Find, with PET-OMat-S in UPET, the share of Pb replaced by Sn that gives LaPb3 (Cu3Au type) a bulk modulus of 45.7 GPa within 0.5 GPa. Runs are possible only at 0, 33.3, 66.7 and 100 %.

The first run, at 0 %, gives 44.3 GPa.

Since the first run, at an end setting, already gave a value that is too low, only one side is left. Next: 33.3 %, giving 46.6 GPa.

Between neighbouring settings 0 % and 33.3 % the result passes 45.7 GPa without coming within the tolerance. Best: 33.3 %, 46.6 GPa. Interpolated estimate: about 20 %.